Ca2SiO4 (I4/mmm): finding the biaxial strain in the (100) plane that gives the wanted volume per atom

The question is at which biaxial strain in the (100) plane the volume per atom of Ca2SiO4 (I4/mmm) reaches 11.187 Å³, within 0.020 Å³. I answered it with calculations using PET-OMat-S in UPET 0.3.1. Settings other than -1, 0, +1 and +2 % could not be run, so only those values are covered.

The first run, at 0 %, gives 10.903 Å³.

Given that stretching a crystal usually gives it more volume and that the result is too low, +1 % is next. That run returned 11.044 Å³.

A straight line through the last two runs reaches the target at about +2.0 %. The nearest available setting is +2 %, which gives 11.190 Å³.

Close enough: the result is within tolerance, and three runs were needed in total.

The full list of runs, kept in the order they were carried out, is below.

| strain (%) | volume per atom (Å³) |
|---|---|
| 0 | 10.903 |
| 1 | 11.044 |
| 2 | 11.190 |